# Finding the right biaxial strain in the (001) plane for a chosen density in GaCuPCl (I2_12_12_1)

The question here is which biaxial strain in the (001) plane brings the density of GaCuPCl (I2_12_12_1) to 3.86 g/cm³, within 0.01 g/cm³. We answer it with PBE calculations in VASP. Results can be obtained for -1.5, -1, -0.5 and 0 % and nothing in between.

A first calculation at 0 % yields 3.78 g/cm³.
Physics gives a clear hint here, since stretching a crystal usually lowers its density. As the value so far is too low, the next step is -1 %, which yields 3.83 g/cm³.
A straight line through the last two runs reaches the target at about -1.60 %. The nearest available setting is -1.5 %, which gives 3.86 g/cm³.
That is close enough, and the search ends.